For MgZn2Se3 (Imm2), we look for the strain along [001] under uniaxial stress at which the volume per atom comes to 23.73 Å³, allowing a deviation of 0.01 Å³. Each run uses PBEsol in GPAW 26.7.0. Calculations are available only at the following settings: 0, +1.5, +3 and +4.5 %.

At 0 %, the first result is 23.58 Å³. The value so far is too low. Because stretching a crystal usually gives it more volume, the next setting should lie on the side this indicates, so we try +3 %. It gives 23.73 Å³. Here the result meets the target within the tolerance, and the search is complete after two runs.